Question: at which strain along [100] under uniaxial stress does the uniaxial stress of HfNb5N6 (C2/m) reach −4.869 GPa, within 0.500 GPa? The answer is obtained from PBE calculations in the unnamed code. Calculations are available only at -1.5, -0.75, +0.75 and +1.5 %.

The search begins at −0.75 % with a result of −2.496 GPa. The result is too high. The next setting, −1.5 %, was taken on the side indicated by the fact that more stretching needs more tensile stress. It gave −4.955 GPa. This is within the tolerance of the target, and the search ends.